### Share of Hf replaced by Zr required for a target lattice parameter a of HfO2 (P4_2/nmc)

Target: a lattice parameter a of 3.5779 Å for HfO2 (P4_2/nmc), within 0.0020 Å, set by share of Hf replaced by Zr. Runs use PBEsol in VASP 6.6.1. The choice of setting is restricted to 0, 25, 50, 75 and 100 %.

At 25 %, the first result is 3.5609 Å. This is too low, and one run does not show which way to go, so a second run follows at 50 %. It gives 3.5697 Å. The last two runs, joined by a straight line, reach the target at about 73 %. The run at 75 %, the nearest setting, yields 3.5782 Å. The target 3.5779 Å is met within the tolerance, which ends the search after three runs.